The search looks among 9 crystals of space group Cm that contain arsenic for one with an effective hole mass of 0.19 mₑ ± 0.01 mₑ. Candidates are calculated one by one with PBEsol in GPAW with local orbitals.

Values of band gap from earlier calculations are available for all candidates and are shown in the following table.

| candidate | band gap (eV) |
|---|---|
| Al5SbAs3P | 0.9 |
| B6Sb5As | 0.7 |
| Zn3Al3As2PS3 | 1.5 |
| Al4AsP3 | 1.7 |
| Al2AsP | 1.7 |
| Al2Ga5InAs8 | 0.4 |
| Al3Ga2InAs6 | 0.8 |
| Al5Sb2As3 | 0.9 |
| Al4As3P | 1.6 |

Within crystals of space group Cm that contain arsenic, earlier results link a larger band gap to a larger effective hole mass in most cases. Candidates are chosen with this in mind. The search begins with Al5Sb2As3, which gives 0.32 mₑ. The result exceeds the target. Moving to a smaller band gap, we take Al2Ga5InAs8 (0.4 eV), which gives 0.11 mₑ. A straight line through the last two results puts the target at a band gap of about 0.6 eV. Of the remaining crystals, B6Sb5As comes nearest (0.7 eV) and gives 0.22 mₑ. Based on the results so far and the search rule, the wanted crystal should have a band gap between 0.4 eV and 0.7 eV. None of the untried candidates lies in this range. The closest result was that of B6Sb5As, at 0.22 mₑ.